Find one of 12 crystals that contain gallium whose band gap is 3.3 eV, within 0.1 eV. You compute the candidates one after another using PBE in CP2K. All calculations use geometries relaxed beforehand with PBEsol. The table below lists the mean atomic mass of every candidate, which is already known.

```
candidate            mean atomic mass (u)
Ga3Fe (P4_2/mnm)                       66
GaB3As2N2 (P3m1)                       35
AlGa2InBi3As (Cm)                     123
Al3GaO6 (R3)                           25
ScGa3O6 (R-3)                          35
Ta3NbGa4O16 (I-42m)                    49
Sc2Al2GaInN6 (P1)                      34
Sc5Ga2N7 (C2/m)                        33
Rb4Al3GaO8 (P-4m2)                     39
GaB3P2N2 (P3m1)                        24
Ga3Ag2 (P-3m1)                         85
HfMn6Ga6 (P6/mmm)                      71
```

Earlier results for crystals that contain gallium show that a higher mean atomic mass mostly goes with a smaller band gap. We use this to choose the next candidate.

You start with Ta3NbGa4O16, which gives 2.1 eV. To raise the value, you take Al3GaO6, with a lower mean atomic mass (25 u), and obtain 4.8 eV. The last two points suggest, on a straight line, a mean atomic mass of roughly 38 u. Among the remaining crystals Rb4Al3GaO8 is closest, at 39 u. Its result is 3.3 eV. The value is close enough to 3.3 eV, so this crystal is the answer.